The task is to find the share of Cd replaced by Mg at which CdSe (zinc blende) has a mean nearest-neighbour distance of 2.6264 Å, within 0.0040 Å. Each trial is a PET-OMat-S calculation in UPET 0.3.1. Only the settings 0, 33.3, 50, 83.3 and 100 % can be computed. Intermediate values are not available.

Starting at 0 %, the result is 2.6877 Å. The opening run, at an extreme setting, gave too high a value. That leaves settings on a single side. Next is 50 %, with a result of 2.6183 Å. Since the target falls between the values found at 0 % and 50 %, we try 33.3 %, which sits between them, and obtain 2.6279 Å. This meets the target of 2.6264 Å within the tolerance, and the search ends after three runs. Interpolated between the runs, the setting for exactly 2.6264 Å comes out at about 35.9 %.

Collecting the runs together in the order in which they were made gives the following table.

```
share replaced (%)  mean nearest-neighbour distance (Å)
0                                                2.6877
50                                               2.6183
33.3                                             2.6279
```